Which of 11 crystals of space group R3m has a band gap of 1.53 eV, within 0.06 eV? To answer this, PBE+D3(BJ) calculations in ABINIT 10.8.3 were run for one candidate at a time. All structures were taken from prior relaxations with PBEsol.

For all candidates, the mean atomic mass was known beforehand:

```
candidate,mean atomic mass (u)
MgSiN2,20.1
ZnSiN2,30.4
GaInP2,61.6
GeSiC2,31.2
AlInP2,50.9
GaInAs2,83.6
SiSnC2,42.7
ZnS,48.7
GaInSb2,107.0
SiPbC2,64.8
CdSiN2,42.1
```

Earlier results for crystals of space group R3m showed that those with a higher mean atomic mass mostly had a smaller band gap. This trend guided the choice of candidates.

The first candidate was SiPbC2, with a calculated band gap of 0.58 eV. Below target, so the search moved to a lower mean atomic mass: ZnSiN2 (30.4 u) gave 0.68 eV. Since the value fell short of the target, MgSiN2 was chosen for its lower mean atomic mass of 20.1 u. Its result was 1.54 eV. This was the crystal sought, and the search for 1.53 eV ended after three runs.